The share of Cr replaced by Nb is varied until the mean nearest-neighbour distance of Cr3Ga (Pm-3n) equals 2.477 Å to within 0.020 Å. Each run is a calculation with PBEsol in VASP. The set of admissible settings is restricted to 0, 33.3, 50, 83.3 and 100 %.

Starting at 33.3 %, the value obtained is 2.421 Å. The value falls short of the target, but one run alone does not indicate the direction of change. A second calculation at 83.3 % gives 2.580 Å.

Fitting a straight line to the two most recent runs gives an estimate of about 51 %. The nearest setting that can be used is 50 %, where the result is 2.486 Å. The result matches the target within the tolerance, and the workflow stops after three runs.